Screening of crystals that contain neodymium for a specified maximum zone-centre phonon frequency without LO shift

Which of 13 crystals that contain neodymium has a maximum zone-centre phonon frequency without LO shift of 232.7 cm⁻¹, within 20.0 cm⁻¹? Candidates are calculated one by one, using SevenNet-0 in SevenNet.

The mean atomic mass of each candidate is already known and is listed below.

| candidate | structure | mean atomic mass (u) |
|---|---|---|
| NdCN2F | Cmcm | 41 |
| NdO | rock salt | 80 |
| Nd2ZnO4 | I4/mmm | 60 |
| Nd2CuS4 | I4/mmm | 69 |
| NdIrO3 | cubic perovskite | 77 |
| NdY2ClO4 | P4/mmm | 53 |
| Nd2NiSnO6 | P4/mmm | 56 |
| NdCuO3 | cubic perovskite | 51 |
| NdAuPb | P-3m1 | 183 |
| CsNdTi2O6 | P4/mmm | 47 |
| Nd2PdO4 | I4/mmm | 66 |
| Nd2TeS2 | P-3m1 | 96 |
| NdRuO3 | cubic perovskite | 59 |

In crystals that contain neodymium, earlier calculations show the maximum zone-centre phonon frequency without LO shift tending to be lower when the mean atomic mass is higher. Candidates are chosen with this in mind.

The first candidate is NdY2ClO4, with a maximum zone-centre phonon frequency without LO shift of 519.7 cm⁻¹.

The value exceeds the target. We therefore moved to NdIrO3, whose mean atomic mass is higher at 77 u, and obtained 679.0 cm⁻¹.

NdIrO3 went the wrong way, against the expected trend. Evidently the mean atomic mass does not decide the matter alone. Since the value is too high, the search moves to a higher mean atomic mass and takes Nd2TeS2 (96 u), which yields 220.9 cm⁻¹.

This crystal fits the target, and the search stops here.